The aim is a volume per atom of 32.715 Å³ for In2Te3 (C2/m), with a tolerance of 0.090 Å³. The required share of In replaced by Sb is located by a series of rev-vdW-DF2 calculations in VASP 6.6.1. The settings considered here are restricted to 0, 25, 50, 75 and 100 %.

A first calculation at 50 % gives 31.799 Å³.

This value is too low, and a single run does not show in which direction to proceed, so a second run is made at 75 %. It gives 32.300 Å³.

From a straight line through the two most recent results, the target is expected at about 96 %. The run is made at 100 %, the nearest available setting, and gives 32.715 Å³.

With this value, the target of 32.715 Å³ is met within the tolerance, so the search was ended after three runs.